## Screening crystals of space group Imm2 for a chosen effective electron mass

The task: find, among 12 crystals of space group Imm2, a crystal whose effective electron mass is 0.54 mₑ within 0.10 mₑ. We run r2SCAN in VASP, one candidate at a time. The crystal structures were relaxed beforehand with PBEsol, a different method from the one used here. Earlier calculations give the band gap of each candidate. The table below lists them.

\begin{tabular}{lr}
\hline
candidate & band gap (eV) \\
\hline
Si3Ge2Sn & 0.46 \\
LuGaO3 & 4.09 \\
YScInN3 & 1.62 \\
Si5Sn & 0.49 \\
Zn3SnO4 & 1.93 \\
Na2LiN3O6 & 2.54 \\
AlGa4In2Sb7 & 0.44 \\
Sc2AlGaInN5 & 1.90 \\
Hf2SeS3 & 0.56 \\
Na3PN2O6 & 2.74 \\
NaLi2N3O6 & 2.48 \\
Si3Ge7 & 0.71 \\
\hline
\end{tabular}

We can use what is known for crystals of space group Imm2. In earlier results, those with a larger band gap mostly had a larger effective electron mass, so that is how we pick.

We start with Na2LiN3O6: 3.83 mₑ. Too high. We move to a smaller band gap and take AlGa4In2Sb7, with 0.44 eV, which gives 0.03 mₑ. The linear estimate from the last two results is a band gap of about 0.72 eV. Of those left, Si3Ge7 is nearest at 0.71 eV: 0.26 mₑ. Too low. We move to a larger band gap and take YScInN3, with 1.62 eV, which gives 0.42 mₑ. A linear estimate through the last two points suggests a band gap near 2.30 eV. NaLi2N3O6, with 2.48 eV, is the nearest candidate left, and it gives 3.60 mₑ. Drawing a line through the last two points, the target sits near a band gap of 1.65 eV. Sc2AlGaInN5 comes closest with 1.90 eV and gives 0.49 mₑ. The search ends with Sc2AlGaInN5 at 0.49 mₑ, after six runs.